At which biaxial strain in the (0001) plane does the volume per atom of TiCdN2 (R-3m) reach 11.83 Å³, within 0.02 Å³? I answer this with PET-OMat-S calculations in UPET. In this workflow I am limited to the settings -0.8, 0, +0.8 and +1.6 %.

The first run, at -0.8 %, gives 11.47 Å³.

The value so far is too low. Since stretching a crystal usually gives it more volume, I moved to +0.8 %, which gave 11.71 Å³.

The straight line through the last two results crosses the target at about +1.60 %. At the nearest setting, +1.6 %, I get 11.84 Å³.

With that, the target is met and no further runs are needed.